This search determines the biaxial strain in its plane that brings the mean nearest-neighbour distance of GeSb2Te4 (single layer) to 2.9982 Å, within 0.0010 Å. Calculations use PBE and are performed in GPAW. Runs are available only at the following settings: -0.75, 0, +0.75 and +1.5 %.

Starting at 0 %, the result is 2.9832 Å. Because stretching a crystal usually moves its atoms apart, and the value obtained so far is too low, the search moves to +0.75 %. This run gives 2.9911 Å. A straight line through the last two runs reaches the target at about +1.42 %. The nearest available setting is +1.5 %, which gives 2.9988 Å. The search is terminated: the tolerance is satisfied after three runs.